**Search for a prescribed minimum direct gap among crystals that contain zinc**

The target is a minimum direct gap of 0.606 eV within 0.100 eV. Candidates are 11 crystals that contain zinc, calculated successively with PBE in GPAW 26.7.0.

Each candidate's mean atomic mass is available beforehand:

```
candidate,structure,mean atomic mass (u)
ZnSiN2,P2_1/c,30.4
Zn3Cd5Se8,Cm,86.9
ZnSn2SeS2,P3m1,74.3
VZn4AlO8,P2/m,33.4
Mn2ZnCdSe4,Pm,75.4
Zn5Cd3O8,Pm,49.5
ZnTeO4,Pnma,42.8
Zn3Be3Se2S4,Cm,42.4
Zn2SeS,Pmc2_1,60.4
ZnGa2Se4,I-42m,74.4
Mg3ZnO4,P4/mmm,25.3
```

Guided by earlier results, in which crystals that contain zinc with a higher mean atomic mass mostly show a smaller minimum direct gap, the search proceeds accordingly.

1. The calculation begins with ZnGa2Se4 and yields 1.022 eV.
2. This is too high, so a crystal with a higher mean atomic mass follows: Zn3Cd5Se8 (86.9 u), giving 0.595 eV.

The search stops here: this is the crystal sought.